Runs with MACE-MPA-0 in MACE 0.3.16 determine at which biaxial strain in the (010) plane the density of ZrNiSi2 (Pmn2_1) equals 6.01 g/cm³, within 0.01 g/cm³. The search is limited to the settings -1.5, -1, -0.5 and 0 %.

A first run at −1.5 % returns 6.07 g/cm³. Because stretching a crystal usually lowers its density, a result that is too high points to −0.5 % as the next setting. That run gives 6.02 g/cm³. This lies within the tolerance of the target, so the search ends here.